Here the task was to find, among 11 crystals that contain copper, a crystal with a density of 4.77 g/cm³ (tolerance 0.20 g/cm³). We worked through them one by one with PET-OMAD-S calculations in UPET 0.3.1.

The table below gave the mean atomic mass of each candidate, known before the search started.

| candidate | structure | mean atomic mass (u) |
|---|---|---|
| Cu5Pt | P2/m | 85.47 |
| BaCu2O2 | I4_1/amd | 59.28 |
| MgCu4Sn | F-43m | 66.20 |
| Ga2InCu3O6 | C2/m | 45.07 |
| TiAl4Cu | I4/mmm | 36.56 |
| KNa3Cu4Mo4N8 | I-4m2 | 42.91 |
| Al6Cu2Rh | P2/m | 43.54 |
| ScCuSi | P-62m | 45.53 |
| Cu3Sn | P6_3/mmc | 77.34 |
| LiCu | P4/mmm | 35.24 |
| ZrCuAgHgS4 | I-4 | 73.93 |

Earlier work on crystals that contain copper had shown that a higher mean atomic mass mostly meant a higher density, so we chose accordingly.

The first candidate was Cu5Pt, and its density came out as 11.74 g/cm³.

To bring the value down, the next pick had a lower mean atomic mass. It was LiCu, whose mean atomic mass was 35.24 u, and the result was 4.75 g/cm³.

This was the crystal we wanted, so we stopped there.